# Screening crystals of three elements for a target band gap

Using Quantum ESPRESSO with LDA, I went through 10 crystals of three elements one at a time to find one with a band gap of 0.54 eV, within 0.10 eV. These runs start from structures that r2SCAN had already relaxed.

The candidates, with their mean atomic mass, which is known already:

```json
[
  {"candidate": "BaPdSe3", "structure": "P6_3/mmc", "mean atomic mass (u)": 96},
  {"candidate": "Cd2TeSe", "structure": "P4/mmm", "mean atomic mass (u)": 108},
  {"candidate": "YIr2Si2", "structure": "P4/nmm", "mean atomic mass (u)": 106},
  {"candidate": "TaNbO5", "structure": "P2/m", "mean atomic mass (u)": 51},
  {"candidate": "Ge2Sb2S5", "structure": "Cm", "mean atomic mass (u)": 61},
  {"candidate": "Pt4SeS3", "structure": "Pm-3m", "mean atomic mass (u)": 119},
  {"candidate": "VCrF6", "structure": "R-3", "mean atomic mass (u)": 27},
  {"candidate": "Hf3TiO8", "structure": "Amm2", "mean atomic mass (u)": 59},
  {"candidate": "Al2GaSb3", "structure": "I-4m2", "mean atomic mass (u)": 81},
  {"candidate": "NaIrS2", "structure": "P-3m1", "mean atomic mass (u)": 70}
]
```

The choice leans on earlier results for crystals of three elements, where a higher mean atomic mass has mostly meant a smaller band gap. The first run is for BaPdSe3: 0.00 eV. That's too low, so next is a crystal with a lower mean atomic mass: Al2GaSb3, at 81 u. It gives 0.56 eV. This crystal fits the target of 0.54 eV. The search ends here.